**Which strain along [0001] under uniaxial stress yields the wanted volume per atom in In2Ni3S2 (R-3m)**

Which strain along [0001] under uniaxial stress gives In2Ni3S2 (R-3m) a volume per atom of 16.29 Å³? A deviation of up to 0.02 Å³ is accepted. The volume per atom is calculated with PET-MAD-S 1.6 in UPET 0.3.1. The available settings are -1.5, 0, +1.5 and +3 %. No others can be computed.

The first setting tried is 0 %. It yields 16.14 Å³. The value so far is too low. Since stretching a crystal usually gives it more volume, the next setting is +1.5 %. It gives 16.28 Å³. The target is 16.29 Å³, and this result lies within the tolerance. We stop here.